We asked at which strain along a shortest lattice vector under uniaxial stress the ionisation energy of Sn2SeS3 (single layer) reaches 6.579 eV, to within 0.020 eV, and answered this with PBEsol calculations in VASP 6.6.1. The setting can take only the values 0, +1.5, +3 and +6 %, and no other values were available for the calculations.

Starting at 0 %, we obtain 6.156 eV. Because the first run was made at an extreme setting and its value came out too low, the search can move in one direction only. With +1.5 %, the result is 6.280 eV. Fitting a straight line to the last two points gives an estimate of about +5.1 %. The next run is at the nearest available setting, +6 %, and gives 6.582 eV. With 6.582 eV at +6 %, the target is met, after three runs.